Which of 11 crystals that contain calcium has a volume per atom of 23.6 Å³, within 0.5 Å³? Calculations with PBE in VASP 6.6.1, one candidate at a time, can find out. Already on hand for all candidates is the mean atomic mass, given below.

```
candidate           mean atomic mass (u)
Sr5Ca3 (I4/mmm)                     69.8
Ca2Mn2SbAs2 (C2/m)                  65.9
CaZnCd2O4 (P1)                      49.3
Ca2HfSnO6 (I4/m)                    47.3
Ca2TaBiO6 (P4/mmm)                  56.6
CaMg2Co6Ni3 (R-3m)                  51.5
Ca2Co3As4 (I4/mmm)                  61.8
Ca2ZnNi2Pb6 (Cmcm)                 136.9
SrCaPt10 (P6/mmm)                  173.2
Sr2CaZr2O7 (I4mm)                   42.5
CaNi4Sb12 (Im-3)                   102.1
```

Among crystals that contain calcium, a higher mean atomic mass has mostly gone together with a larger volume per atom in earlier results, and that pattern guides the search. A calculation for Ca2ZnNi2Pb6 opens the search and yields 26.5 Å³. Too high, then. Next is CaNi4Sb12, whose mean atomic mass of 102.1 u is lower, and it yields 23.8 Å³. This crystal fits, and the search ends here.